The runs below seek the biaxial strain in the (100) plane at which ZnCoSiO4 (Imma) has a density of 5.119 g/cm³, within 0.010 g/cm³. All of them were carried out with PET-OMat-S in UPET. Because runs are possible only at -2, -1, 0, +1 and +2 %, any setting outside this list lies beyond what the data set can address.

The search begins at 0 %, where the result is 5.058 g/cm³. The result up to here was too low. Given that stretching a crystal usually lowers its density, the appropriate next setting was -2 %, and it gave 5.188 g/cm³. A straight line through the last two runs reaches the target at about -0.9 %. The nearest available setting is -1 %, and the run there gives 5.124 g/cm³. This is within the tolerance of the target, so the search ended here after three runs.

For reference, the following table gives each of these runs in the sequence in which they were performed.

<table>
<tr><th>strain (%)</th><th>density (g/cm³)</th></tr>
<tr><td>0</td><td>5.058</td></tr>
<tr><td>-2</td><td>5.188</td></tr>
<tr><td>-1</td><td>5.124</td></tr>
</table>